Among 13 crystals that contain bismuth, one with a minimum direct gap of 1.7 eV is sought. The tolerance is 0.1 eV. Calculations run one by one with VASP and PBE. The following table lists each candidate with its mean atomic mass.

```
candidate,structure,mean atomic mass (u)
AlGaBi2O6,R-3,61.07
LiBeBi,P4/nmm,74.98
InCu2BiO4,P2/m,64.36
KBa4Bi3O,I4/mcm,136.82
Cs4NbBiBr12,R-3m,99.58
NaBiF4,R-3m,51.33
BiSbS3,Pmc2_1,85.38
YGa2BiO6,R3,53.33
NaSn2BiO6,C2/m,56.54
CrBi2O6,I-42m,62.88
TaBiSe4,I4_1/amd,117.64
AlBi3O6,R3,74.99
Al2BiSb,R3m,96.18
```

For crystals that contain bismuth, the mean atomic mass and the minimum direct gap tend to move in opposite directions. A higher mean atomic mass usually means a smaller minimum direct gap. The search uses this pattern.

The search starts with Al2BiSb. The result is 0.2 eV. A result that is too low calls for a lower mean atomic mass. The candidate InCu2BiO4 has 64.36 u. It yields 1.7 eV. This is the crystal sought. The search stops after two runs.